Which of the 12 crystals of three elements has an elastic constant C13 of 101 GPa, within 5 GPa, is found by calculating candidates in turn with SevenNet-0 in SevenNet. Previous calculations provide the volume per atom of all candidates. They are collected in the following table.

```
candidate,structure,volume per atom (Å³)
CdSiAs2,I-42d,25.03
Fe8ReW3,P3m1,12.03
TaAl4C4,P-3m1,11.56
Ca2PbH6,P-3m1,13.36
Sr2ClF3,R3m,20.62
MgSnAs2,R3m,28.94
In2Ni3Ag,I4mm,16.32
Hg4TeSe3,P3m1,32.37
LiI3O8,P-4,15.83
LaYO3,P3m1,15.30
TaCo6Ge6,P6/mmm,13.06
HfVB2,P4/mmm,12.30
```

Among crystals of three elements, a larger volume per atom has mostly gone with a lower elastic constant C13 in earlier results. The search uses this as a guide.

1. The first candidate is CdSiAs2. Its elastic constant C13 comes out at 49 GPa.
2. The last result is too low, so the next candidate has a smaller volume per atom: In2Ni3Ag, with 16.32 Å³. It gives 100 GPa.

The tolerance is met, and the search ends with this crystal.